At which share of In replaced by Ga does the volume per atom of InAs (zinc blende) come to 25.08 Å³, within 0.30 Å³? Calculations with PBE in VASP give the answer. Keep in mind that runs exist for 0, 25, 50, 75 and 100 % only.

Starting at 50 %, we obtain 26.63 Å³. The result is above the target. A single run does not tell us the direction, so a second one follows at 75 %, giving 25.21 Å³. The result lies within the tolerance, and no further runs are needed.